## A target volume per atom among crystals that contain hafnium

The aim is to find which of 9 crystals that contain hafnium has a volume per atom of 14.059 Å³, within 0.200 Å³. The volume per atom is calculated for one candidate at a time with SevenNet-0 in SevenNet 0.13.0. Below, the table lists the mean atomic mass of each candidate, which is already known.

| candidate | structure | mean atomic mass (u) |
|---|---|---|
| Ba3HfF10 | Pmmm | 55.75 |
| ZrHfO4 | Pban | 55.62 |
| HfZnO3 | R3c | 58.37 |
| HfSnO4 | P-42_1m | 60.20 |
| ZrHf2GeO8 | R3m | 54.07 |
| HfSnO4 | R-3m | 60.20 |
| HfSi2GeO8 | I-4m2 | 36.27 |
| HfPdSi | Pnma | 104.33 |
| Sr2HfSnO6 | I4/m | 56.84 |

The choice was guided by earlier results for crystals that contain hafnium, among which those with a higher mean atomic mass mostly also have a larger volume per atom.

For the first candidate, Ba3HfF10, the result is 15.973 Å³. This is too high, so a crystal with a lower mean atomic mass is next: ZrHf2GeO8, whose mean atomic mass is 54.07 u. It gives 10.658 Å³. Too low, so a crystal with a higher mean atomic mass is tried: ZrHfO4, at 55.62 u, which gives 11.505 Å³. The target was 14.059 Å³. Judging by the results and the guiding rule, this requires a mean atomic mass from 55.62 u to 55.75 u. No candidate left to try has a value in this window, so the search stops. The nearest value found was 15.973 Å³, for Ba3HfF10.